Calculations with PBEsol in VASP show at which biaxial strain in the (010) plane the density of MnSiN2 (Pna2_1) comes to 4.407 g/cm³, within 0.005 g/cm³. The calculations can be done at -1, -0.5, 0, +0.5 and +1 % only.

A first run at 0 % gives 4.433 g/cm³. The value so far is too high. It is known that stretching a crystal usually lowers its density. The next run therefore used +0.5 % and gave 4.406 g/cm³.

This meets the target of 4.407 g/cm³ within the tolerance. The search ends after two runs. Interpolation between the runs puts an exact value of 4.407 g/cm³ near +0.481 %.